Problem: which of 12 crystals that contain silicon has an elastic constant C12 of 184.5 GPa, within 6.0 GPa? The elastic constant C12 is calculated for one candidate at a time with PET-OMAD-S in UPET.

Before starting, we collect the volume per atom of each candidate from earlier calculations in a table.

```json
[
  {"candidate": "TcSi", "structure": "P2_13", "volume per atom (Å³)": 13.21},
  {"candidate": "ZrNbSiC", "structure": "R3m", "volume per atom (Å³)": 14.76},
  {"candidate": "SrMg2Si2", "structure": "P-3m1", "volume per atom (Å³)": 25.48},
  {"candidate": "Si9Ge", "structure": "I-4", "volume per atom (Å³)": 20.26},
  {"candidate": "Si7Ge3", "structure": "R3m", "volume per atom (Å³)": 20.77},
  {"candidate": "LaOs2Si2", "structure": "I4/mmm", "volume per atom (Å³)": 17.57},
  {"candidate": "RuMoSi", "structure": "half-Heusler", "volume per atom (Å³)": 15.85},
  {"candidate": "LaCo2Si2", "structure": "I4/mmm", "volume per atom (Å³)": 15.53},
  {"candidate": "CdSiSbP", "structure": "R3m", "volume per atom (Å³)": 24.97},
  {"candidate": "CdCu2SiSe4", "structure": "I-4", "volume per atom (Å³)": 22.00},
  {"candidate": "SiSnC2", "structure": "P3m1", "volume per atom (Å³)": 13.08},
  {"candidate": "TiSi", "structure": "rock salt", "volume per atom (Å³)": 15.88}
]
```

Among crystals that contain silicon, earlier results show that the elastic constant C12 is mostly lower where the volume per atom is larger. This rule guides the search.

For CdSiSbP, the first candidate, the result is 74.9 GPa.

To bring the value up, the next candidate has a smaller volume per atom: RuMoSi (15.85 Å³). It returns 186.2 GPa.

Here we have found the crystal in question, and no further run is needed.